Exercise: at which biaxial strain in the (001) plane does the minimum direct gap of CsCdF3 (cubic perovskite) reach 5.266 eV, within 0.010 eV? We answer this with calculations using rSCAN in GPAW 26.7.0. The allowed settings are -1, 0, +1 and +2 %. We cannot run a calculation at any other setting.

At 0 %, the first calculation gives 5.377 eV. The value is above the target. We do not yet know the direction. A second run at +1 % gives 5.263 eV. The result lies within the tolerance. We are done after two runs. If we interpolate between the runs, the value 5.266 eV lies at about +0.97 %.